**Finding the shear strain between [001] and [110] that gives AlAs (zinc blende) a desired minimum direct gap**

For AlAs (zinc blende), the shear strain between [001] and [110] is sought at which its minimum direct gap comes to 1.858 eV, within 0.020 eV, by means of LDA calculations performed with SIESTA. Calculations are available only at 0, +1.5, +3 and +4.5 %, so the answer can be given only in terms of these settings.

Starting at 0 %, the first run returns 2.099 eV. With the first run at one end of the range producing a value that was too high, only settings lying on one side were left to examine. Of these, +3 % came next, and the result was 1.929 eV. From a straight line through the last two results, the target should be reached at about +4.3 %, and the run at the nearest available setting, +4.5 %, yields 1.818 eV. At this point the search stops without success. The results for +3 % and +4.5 % enclose the target of 1.858 eV, yet these neighbouring settings both miss the tolerance. Of the two, +4.5 % comes closest with 1.818 eV, and a linear estimate between them puts the target at approximately +4.0 %.